## Searching crystals that contain zirconium for a wanted elastic constant C33

This entry searches 11 crystals that contain zirconium for one with an elastic constant C33 of 276.41 GPa, allowing 10.00 GPa. I calculate candidates in turn with MACE-MPA-0, using MACE. The volume per atom of each candidate is known from earlier calculations and is listed below.

| candidate | volume per atom (Å³) |
|---|---|
| ZrMoN2 (R-3m) | 11.308 |
| ZrNbO4 (R-3m) | 10.995 |
| Zr3Mo2Si3 (P6_3/mcm) | 17.022 |
| Zr3HfSi4O4 (I4mm) | 13.298 |
| ZrVSiN (R3m) | 13.629 |
| CaZrP2 (R-3m) | 21.325 |
| ZrHfCrN3 (I4mm) | 11.115 |
| ZrO2 (P4_2/mnm) | 13.331 |
| ZrSi3Ge2C2 (P3m1) | 15.126 |
| ZrTaNb2N4 (P3m1) | 11.114 |
| SrZrRu2Si2 (P4mm) | 20.375 |

Earlier results for crystals that contain zirconium show that those with a larger volume per atom mostly have a lower elastic constant C33. This guides the choice of the next candidate.

1. First candidate: ZrNbO4, with an elastic constant C33 of 322.51 GPa.
2. Since the value is too high, a larger volume per atom is needed. ZrMoN2 has 11.308 Å³ and gives 272.69 GPa.

The search is complete after two runs, since this crystal is the one that was looked for.